For YNbO4 (Cmmm), the pressure is sought at which the lattice parameter a equals 6.91 Å to within 0.01 Å. The calculations use PBE in Quantum ESPRESSO 7.5. Runs can be carried out at the following settings only: 0, 2.5, 5 and 7.5 GPa.

The first run, at 0 GPa, gives 6.95 Å.

The value obtained is too high. Physically, pressure usually shortens the lattice parameters. The search accordingly proceeds to 5 GPa, with a result of 6.89 Å.

From a straight line through the last two points, about 3.3 GPa is expected to meet the target. The nearest setting is 2.5 GPa, and it gives 6.92 Å.

This agrees with the target of 6.91 Å within the tolerance. The search stops.

All runs described above are listed below in the order in which they were made.

| pressure (GPa) | a (Å) |
|---|---|
| 0 | 6.95 |
| 5 | 6.89 |
| 2.5 | 6.92 |